Calculations with MACE-MPA-0+D3(BJ) in MACE serve to determine the pressure at which GeBr4 (P2_1/c) reaches a lattice parameter b of 6.533 Å, within 0.020 Å. Calculations can be carried out only at the following settings: 0, 1, 2 and 3 GPa.

The first run, at 0 GPa, gives 6.843 Å. At this stage the value is too high. Given that pressure usually shortens the lattice parameters, 2 GPa is the setting to try next, and it gives 6.545 Å. The search is complete, since this value is within the tolerance.